### Selecting crystals of two elements by their minimum direct gap: a worked example

Goal: among 15 crystals of two elements, find one whose minimum direct gap is 2.69 eV within 0.10 eV. Method: PBEsol calculations in Elk 10.4.9, one candidate after another. Before these calculations, the structures had been relaxed with r2SCAN, which is a different method. The mean atomic mass is known for all candidates and is given below.

```json
[
  {"candidate": "CdTe", "structure": "wurtzite", "mean atomic mass (u)": 120},
  {"candidate": "SnS2", "structure": "I-42d", "mean atomic mass (u)": 61},
  {"candidate": "GaN", "structure": "wurtzite", "mean atomic mass (u)": 42},
  {"candidate": "HgSe", "structure": "P3_121", "mean atomic mass (u)": 140},
  {"candidate": "La2S3", "structure": "P-3m1", "mean atomic mass (u)": 75},
  {"candidate": "CdF2", "structure": "fluorite", "mean atomic mass (u)": 50},
  {"candidate": "SiC", "structure": "P-6m2", "mean atomic mass (u)": 20},
  {"candidate": "SrO", "structure": "rock salt", "mean atomic mass (u)": 52},
  {"candidate": "AlO", "structure": "I4/mmm", "mean atomic mass (u)": 21},
  {"candidate": "GaP", "structure": "zinc blende", "mean atomic mass (u)": 50},
  {"candidate": "Y2O3", "structure": "P-3m1", "mean atomic mass (u)": 45},
  {"candidate": "AlSb", "structure": "zinc blende", "mean atomic mass (u)": 74},
  {"candidate": "GaN", "structure": "rock salt", "mean atomic mass (u)": 42},
  {"candidate": "Si2Sn", "structure": "I-4m2", "mean atomic mass (u)": 58},
  {"candidate": "AlN", "structure": "wurtzite", "mean atomic mass (u)": 20}
]
```

Among crystals of two elements, a higher mean atomic mass mostly goes with a smaller minimum direct gap, as earlier results show. We use this to choose among the candidates.

First, AlSb is calculated. The result is a minimum direct gap of 1.37 eV.

This is too low, so the next candidate should have a lower mean atomic mass. We take GaN (wurtzite), whose mean atomic mass is 42 u. It gives 1.85 eV.

Too low. Following the rule of thumb, we pick SiC, with a lower mean atomic mass of 20 u. The result is 2.76 eV.

This matches the target of 2.69 eV within the tolerance, so this crystal is the one we are looking for.